### Selecting from crystals of space group Amm2 that contain aluminium by bulk modulus

Which of 9 crystals of space group Amm2 that contain aluminium reaches a bulk modulus of 128.2 GPa, within 3.0 GPa? To answer this, the bulk modulus is computed with PBEsol in VASP for one candidate at a time. For each candidate, the formation energy is known from previous calculations. The values are as follows.

```
candidate    formation energy (eV/atom)
Al3GaSb4                         −0.109
Al2In2As3P                       −0.316
Al2In2SbP3                       −0.255
AlIn3As3P                        −0.250
Al3InSb2As2                      −0.197
Al3GaSb3As                       −0.147
Al2B2AsP3                        −0.177
Al3GaSb3P                        −0.142
TiAl4Mo                          −0.298
```

The choice is guided by earlier results for crystals of space group Amm2 that contain aluminium, where the bulk modulus is mostly lower when the formation energy is higher. The first candidate is Al3GaSb4, whose bulk modulus comes out as 53.4 GPa. Since the result lies below the target, a crystal with a lower formation energy is taken next: TiAl4Mo, at −0.298 eV/atom, which gives 132.9 GPa. This is too high, so the next candidate should have a higher formation energy. The choice is Al2In2SbP3, whose formation energy is −0.255 eV/atom, and it gives 66.5 GPa. After three runs, the workflow stops without a crystal that meets the target of 128.2 GPa. The results and the search rule both point to a formation energy between −0.298 eV/atom and −0.255 eV/atom, but no candidate left untried lies there. Of the crystals computed, TiAl4Mo came nearest, with 132.9 GPa.